My goal was a density of 4.88 g/cm³ for YScAlN3 (Amm2), within 0.02 g/cm³, by adjusting the pressure. I did the calculations in VASP at the r2SCAN level. Of all the settings, only 0, 4, 8 and 12 GPa are open to me for runs.

I started at 0 GPa and got 4.66 g/cm³. The value so far was too low. Since pressure raises the density, I knew which side to go to, and the next run at 8 GPa gave 4.88 g/cm³. This is close enough to 4.88 g/cm³, and the search ended with that run.